For Al5Sb2As3 (C2) I look for the share of As replaced by P that brings the density to 3.50 g/cm³ within 0.03 g/cm³. The runs are MACE-MPA-0 calculations done in MACE. Only the settings 0, 33.3, 66.7 and 100 % are open to calculation.

A first calculation at 0 % yields 3.91 g/cm³. I began at an extreme setting, and the value came out too high. That leaves the settings on a single side, and of these I take 66.7 % next. The result is 3.51 g/cm³. The result falls inside the tolerance, and I stop the search at this point.